We want to know the strain along [111] under uniaxial stress at which BP (zinc blende) has a phonon-limited electron mobility at 300 K across the stress of 1308.9 cm²/(V s), to within 30.0 cm²/(V s). The runs below were done with PBEsol in Quantum ESPRESSO 7.5. Mobilities combine HSE06 bands (VASP) with GGA electron–phonon couplings (Quantum ESPRESSO). Results can be looked up for the settings -3, -2, -1 and 0 %, but not for any intermediate setting.

Starting at 0 %, we obtain 1400.2 cm²/(V s). With the first run at the edge of the range and its value too high, there is just one direction left. We continue with -1 % and obtain 1291.2 cm²/(V s). This meets the target within the tolerance. In total the search took two runs. Interpolation between the runs places an exact 1308.9 cm²/(V s) at about -0.84 %.